This memo tracks a search on Zr2SiGeO8 (R3m). The pressure is varied until the density is 2.416 g/cm³ within 0.006 g/cm³. All runs use PET-OMat-S in UPET. Runs are possible at 0, 1.5, 3 and 6 GPa only.

At 0 GPa, the first calculation gives 2.286 g/cm³. Current result: too low. From physics, pressure raises the density. So the search moves to 1.5 GPa. Result: 2.321 g/cm³.

A linear estimate puts the target near 5.6 GPa. The run at 6 GPa, the nearest available, gives 2.416 g/cm³. This is within the tolerance. The search ends after three runs.